The biaxial strain in the (0001) plane at which the volume per atom of NbWTeS3 (P3m1) comes to 20.0 Å³, within 0.1 Å³, is sought. Calculations were performed with PBE+D3(BJ) in VASP. No settings other than -3, -1.5, 0, +1.5 and +3 % were considered in the calculations.

At 0 %, the first run yields 19.2 Å³. The next run used +1.5 %, which gave 19.5 Å³. This setting was chosen on the side indicated by physics, since stretching a crystal usually gives it more volume and the preceding value was too low.

A linear estimate through the last two results gives about +4.0 %. The closest available setting, +3 %, is used next and yields 20.0 Å³. The target 20.0 Å³ is thereby reached within the tolerance, and no further runs were made.